The share of Ni replaced by Pt at which the Grüneisen parameter of NiSi2 (fluorite) reaches 1.771, within 0.002, is sought here by calculations with PBEsol in VASP 6.6.1. The settings considered here are restricted to 0, 25, 75 and 100 %.

An initial run is made at 0 % and results in 1.682. The first calculation used the setting at one end of the range and gave a value below the target. The search was accordingly restricted to the remaining side, where 75 % yielded 1.771. The target is thus reached within the tolerance, and the search was completed after two runs.